For Zn4CoO5 (Immm), the question is which share of Zn replaced by Mg gives a formation energy of -1.734 eV/atom within 0.060 eV/atom. It is answered with PBE calculations, run in VASP. Only the settings 0, 25, 50, 75 and 100 % are available for runs.

At 0 %, the first run yields -1.128 eV/atom.

The first run used a setting at one end of the available range, and its result was too high. Only settings on one side of it remain, so the next run uses 50 %, which gives -1.716 eV/atom. This is close enough to the target to fall within the tolerance, and the search finishes with two runs.